### Finding the strain along [110] under uniaxial stress at which C (diamond) reaches a chosen volume per atom

Here the aim is to adjust the strain along [110] under uniaxial stress until the volume per atom of C (diamond) comes within 0.01 Å³ of 5.59 Å³. Each run is a calculation with LCBOP in LAMMPS 22 Jul 2025. The calculations can be carried out only at the following settings: -2.4, -1.6, -0.8 and 0 %.

A first calculation is made at 0 %. The result is 5.66 Å³.

The current value is too high. From physics we expect the following: stretching a crystal usually gives it more volume. Following this, we continue with -0.8 % and obtain 5.62 Å³.

If we draw a straight line through the last two runs, it meets the target at roughly -1.40 %. We therefore take the nearest available setting, -1.6 %, and obtain 5.59 Å³.

The result meets the target of 5.59 Å³ within the tolerance, and no further runs are needed.